This section asks which of 16 crystals of space group Fd-3m reaches a band gap of 5.54 eV, to within 0.20 eV. Candidates are calculated one by one with GLLB-SC in GPAW. Each crystal structure had first been relaxed using PBE. The following table lists the mean atomic mass, which is known for every candidate.

| candidate | mean atomic mass (u) |
|---|---|
| GeO2 | 34.88 |
| SnS2 | 60.94 |
| Zr3N4 | 47.10 |
| PtS2 | 86.40 |
| Sn3N4 | 58.88 |
| SrSnSe2 | 91.07 |
| Si3N4 | 20.04 |
| HfS2 | 80.87 |
| SnO2 | 50.24 |
| Ge3N4 | 39.13 |
| AlTlO2 | 65.84 |
| Hf3N4 | 84.50 |
| SnSe2 | 92.22 |
| NaAlO2 | 20.49 |
| KAlO2 | 24.52 |
| TiO2 | 26.62 |

Among crystals of space group Fd-3m, a higher mean atomic mass mostly goes with a smaller band gap, as earlier results show. The search uses this to choose the next candidate.

The first calculation is for SnSe2. It yields a band gap of 0.99 eV.

A result that is too low calls for a lower mean atomic mass. The candidate TiO2 has 26.62 u. It yields 5.62 eV.

After two runs, TiO2 is found to meet the target, with 5.62 eV.